Which biaxial strain in the (001) plane gives YH3 (Fm-3m) a density of 4.424 g/cm³, within 0.004 g/cm³, is the question here, and calculations with PET-OMat-S in UPET settle it. Runs are available at -2.4, -1.2, 0, +1.2 and +2.4 % and at no other settings.

At +1.2 %, the first calculation yields 4.399 g/cm³. The current result is too low, and stretching a crystal usually lowers its density. The next run therefore uses −1.2 % and yields 4.433 g/cm³. The target lies between the results at −1.2 % and +1.2 %, so the next run is at 0 %, between them. It gives 4.423 g/cm³. With this result inside the tolerance, the search concludes.